Among 8 crystals that contain magnesium, a crystal with a minimum direct gap of 3.30 eV, to within 0.08 eV, was sought. Candidates were calculated one after another with revPBE+D3, using GPAW. The calculations used structures that had previously been relaxed with PBE. The mean atomic mass of each candidate was already known and is listed in the following table.

| candidate | mean atomic mass (u) |
|---|---|
| MgHg3SeS3 (Pm) | 100.2 |
| MgZn2O3 (P3m1) | 33.8 |
| Mg3ZnO4 (Pm-3m) | 25.3 |
| MgCdS2 (P3m1) | 50.2 |
| MgZnSe2 (P3m1) | 61.9 |
| Mg3ZnO4 (Cmmm) | 25.3 |
| Mg3ZnO4 (C2/m) | 25.3 |
| Mg3ZnO4 (P4/mmm) | 25.3 |

The choice of candidates was guided by earlier results for crystals that contain magnesium, in which the minimum direct gap was mostly smaller where the mean atomic mass was higher. The search began with MgZnSe2, which gave a minimum direct gap of 1.65 eV. The value lay below the target, so the search moved to a lower mean atomic mass. For Mg3ZnO4 (Pm-3m), with 25.3 u, the calculation gave 3.28 eV. The value agreed with the target of 3.30 eV, so this crystal was taken as the one sought.